At which biaxial strain in the (001) plane does MgSiN2 (I-42d) reach a mean nearest-neighbour distance of 1.849 Å, within 0.001 Å? Runs with PBE in VASP answer this. The available settings are 0, +0.75, +1.5 and +2.25 %, and no others can be run.

First run at +2.25 % gives 1.858 Å.

Current result: too high. Because stretching a crystal usually moves its atoms apart, +0.75 % is the setting to try next. The run gives 1.852 Å.

A straight line through the last two runs reaches the target near 0.00 %. Nearest available setting 0 % gives 1.849 Å.

That meets the target of 1.849 Å within tolerance. Search closed after three runs.